# Search among crystals of space group I-42d for a crystal with the wanted effective electron mass

Candidates come from a set of 8 crystals of space group I-42d, and mBJ calculations in VASP give the effective electron mass of each in turn until one reaches 0.271 mₑ, within 0.030 mₑ. All calculations use structures relaxed beforehand with HSE06. The table below collects the band gap of the candidates from earlier calculations.

```
candidate  band gap (eV)
AlAuS2               1.7
GeSe2                2.5
SnS2                 3.0
AlAgTe2              2.0
ZnCN2                5.2
Ga2GeS               1.5
SnSe2                2.2
MgCN2                6.2
```

The choice follows a trend in earlier results for crystals of space group I-42d: where the band gap is larger, the effective electron mass is mostly larger as well.

1. The search begins with ZnCN2. Its effective electron mass comes out at 0.863 mₑ.
2. To bring the result down toward the target, we choose a smaller band gap: AlAuS2 with 1.7 eV, giving 0.253 mₑ.

This meets the target of 0.271 mₑ, and the search stops after two runs.